### Locating the biaxial strain in the (001) plane at which NbW2Mo2 (Fmm2) attains a given strain normal to the plane

The aim of this series is to determine at which biaxial strain in the (001) plane the strain normal to the plane of NbW2Mo2 (Fmm2) reaches 0.67 %, within 0.10 %. Calculations with PBE in CP2K are used to answer this. It should be noted that results can be obtained only at -1.5, -0.75, +0.75 and +1.5 %.

The initial run was made at -1.5 % and produced 1.38 %. Because a crystal that is stretched in a plane usually gets thinner across it, a value that is too high indicates which side of the range to pursue. The run at +0.75 % was chosen on that basis and yields -0.67 %. A straight line through the last two runs reaches the target at about -0.72 %. The nearest available setting is -0.75 %, which gave 0.69 %. This lies within the tolerance of the target, and the search is concluded after three runs.